Calculations with PBEsol in GPAW were used to find the biaxial strain in the (111) plane that brings the band gap of BaF2 (fluorite) to 6.79 eV within 0.01 eV. Within this data set, the setting takes the values -3, -2, -1 and 0 % only.

A first run was made at 0 %. It gives 6.72 eV. An end setting was used first and its value is too low. Only one side is left to search, and -2 % comes next, with 6.80 eV. The result at -2 %, 6.80 eV, lies within the tolerance, so the search ends after two runs. An interpolation between the runs gives about -1.75 % as the setting for exactly 6.79 eV.